At which pressure does the lattice parameter a of Sr2MgWO6 (I4/m) come to 5.4480 Å, within 0.0200 Å? We answer this with PBE calculations in SIESTA. Runs are available at 0, 5, 10 and 20 GPa and at no other setting.

A first calculation at 10 GPa gives 5.5032 Å. The value so far is too high. Since pressure usually shortens the lattice parameters, the search moves to 20 GPa, which gives 5.4012 Å. Settings 10 GPa and 20 GPa are neighbours, and their results enclose the target of 5.4480 Å. Neither result lies within the tolerance, so the search stops without a match. The nearest result belongs to 20 GPa (5.4012 Å), and a straight line between the two reaches 5.4480 Å at roughly 15.4 GPa.